Goal: find one of 12 crystals that contain zinc with a longitudinal speed of sound of 3.1 km/s, within 0.1 km/s. Candidates are calculated one by one with PET-OMat-S in UPET. Below is the mean nearest-neighbour distance for each candidate. These values come from earlier calculations.

| candidate | structure | mean nearest-neighbour distance (Å) |
|---|---|---|
| ZnCd5SeS5 | P31m | 2.4955 |
| ZnCr2Te4 | spinel | 2.7016 |
| VZn2Au | P4/mmm | 2.7270 |
| MgZnCd2S4 | P3m1 | 2.4636 |
| Mg3Zn2Hg3Se8 | Cmm2 | 2.5587 |
| ScZnSi | P-6m2 | 2.5621 |
| ZnIn2S4 | P-42m | 2.4119 |
| Mg3Zn3Se5S | Cm | 2.4790 |
| Li2Zn | P6/mmm | 2.6017 |
| ZnAl2SnN4 | Pm | 1.9352 |
| Zn2HgTe3 | P3m1 | 2.7081 |
| K3Zn2HgSb3 | R32 | 3.0262 |

Among crystals that contain zinc, a larger mean nearest-neighbour distance mostly goes with a lower longitudinal speed of sound. Earlier results show this, and the search uses it.

The search begins with Li2Zn, which gives 4.2 km/s. This is too high. So a crystal with a larger mean nearest-neighbour distance is next: Zn2HgTe3, with 2.7081 Å. It gives 3.2 km/s. This is the one that was looked for. The search stops after two runs.